**A crystal among crystals that contain tin with the target maximum zone-centre phonon frequency without LO shift**

The question was which of these 13 crystals that contain tin reaches a maximum zone-centre phonon frequency without LO shift of 601 cm⁻¹, give or take 20 cm⁻¹. I worked through them one by one with PBE in the unnamed plane-wave code.

Here is the mean nearest-neighbour distance for each candidate, taken from earlier calculations:

```
candidate,structure,mean nearest-neighbour distance (Å)
Pd2SnBi,P-6m2,2.807
NiSnPF,P4/mmm,2.240
Ge3Sn3As8,R3,2.546
Si3GeSn2C4,P3m1,2.038
Si4SnC5,R3m,1.912
Si2SnPb5,P3m1,2.755
HfSnO4,Cmmm,2.096
VGeSnC,Pmm2,2.140
BaSnTeO2,P4/mmm,2.552
AlSn,WC type,2.944
Ga7Sn,R3,2.813
NiPtSn2,P-3m1,2.654
Ti2SnPb3O9,P4/mmm,2.148
```

Earlier results for crystals that contain tin show that those with a larger mean nearest-neighbour distance mostly have a lower maximum zone-centre phonon frequency without LO shift, so I used that to guide my choice.

The first candidate was Si3GeSn2C4. Its maximum zone-centre phonon frequency without LO shift is 784 cm⁻¹. Too high. Next I took NiSnPF, whose mean nearest-neighbour distance is larger (2.240 Å), and got 353 cm⁻¹. A straight line through the last two results puts the target at a mean nearest-neighbour distance of about 2.124 Å. Of the crystals left, VGeSnC comes nearest (2.140 Å), and it gave 593 cm⁻¹. So this is the crystal I was looking for, and I stopped after three runs.